### Screening crystals that contain magnesium for a target band gap

The question is which of 11 crystals that contain magnesium has a band gap of 0.33 eV, within 0.07 eV. I calculate the band gap for one candidate at a time with PBEsol in Quantum ESPRESSO.

I use the known mean atomic mass of each candidate, given in this table:

| candidate | mean atomic mass (u) |
|---|---|
| MgAu2GeSe4 (I-42m) | 101 |
| Mg2ZnO3 (Immm) | 27 |
| MgHg2SeS2 (P3m1) | 95 |
| Mg3Pd3P4 (P-43m) | 52 |
| CaMgCr4O8 (F-43m) | 29 |
| KMgAs (P6_3mc) | 46 |
| Mg2HgTeSeS (Pm) | 81 |
| MgCd4Te5 (I-4m2) | 111 |
| Mg2CdO3 (Immm) | 35 |
| MgHgTe2 (P6_3mc) | 120 |
| MgAg2GeS4 (I-42m) | 55 |

I guide the choice by a trend seen in earlier results for crystals that contain magnesium: those with a higher mean atomic mass mostly have a smaller band gap. I start with Mg3Pd3P4. Its band gap comes out as 0.00 eV. The last value is too low. I continue with Mg2CdO3, whose mean atomic mass of 35 u is lower, and get 1.67 eV. I estimate with a straight line through the last two results that the target lies at a mean atomic mass of about 49 u. The nearest remaining candidate, KMgAs (46 u), gives 0.33 eV. That matches the target of 0.33 eV within the tolerance, and I stop after three runs.